Task: among 12 crystals that contain germanium, find one with a maximum zone-centre phonon frequency without LO shift of 974.7 cm⁻¹ ± 20.0 cm⁻¹. Each candidate is calculated separately with PBEsol in VASP.

Previous calculations provide the volume per atom for each candidate, shown in the table.

```
candidate          volume per atom (Å³)
HfZn2GeO6 (R3)                     10.5
RuGe (P2_13)                       14.1
Mg2GeSnN4 (Pc)                     12.8
ZrHfGe2O8 (Cm)                     12.6
TiTaGe2 (Amm2)                     16.1
SiGeO4 (I4_1/amd)                   9.3
ZrTi2GeO8 (Cmmm)                   10.7
ZnCu2GeS4 (I-42m)                  18.2
V2GeO (Cmmm)                       12.2
MgGeP2 (I-42d)                     21.9
Ge3C (P6_3mc)                      17.0
Ge2TeS (Pm)                        24.0
```

Earlier results for crystals that contain germanium show that those with a larger volume per atom mostly have a lower maximum zone-centre phonon frequency without LO shift. This guides the choice of candidates. The calculation for ZrTi2GeO8, the first candidate, yields 794.0 cm⁻¹. Since that is too low, SiGeO4, with a smaller volume per atom of 9.3 Å³, is next. Result: 978.2 cm⁻¹. It meets the target 974.7 cm⁻¹, and the search ends with this crystal.